This section determines, by MACE-MPA-0 calculations in MACE, the biaxial strain in the (10-10) plane that brings the volume per atom of Au5Sn (R32) to 19.12 Å³ with a tolerance of 0.02 Å³. The set of permitted settings is limited to -0.8, 0, +0.8 and +1.6 %, and any run must use one of these.

Run one is made at 0 % and gives 19.01 Å³.

The value so far is too low. Since stretching a crystal usually gives it more volume, the next setting lies on the side this indicates, and +0.8 % gives 19.07 Å³.

On a linear estimate from the two most recent runs, the target lies near +1.47 %. A run at +1.6 %, the nearest available setting, gives 19.15 Å³.

The target of 19.12 Å³ falls between the results for +0.8 % and +1.6 %, two neighbouring settings, and outside the tolerance of both. The search therefore closes with no setting found. The nearest result is 19.15 Å³, from +1.6 %, and a straight-line estimate places the target at about +1.30 %.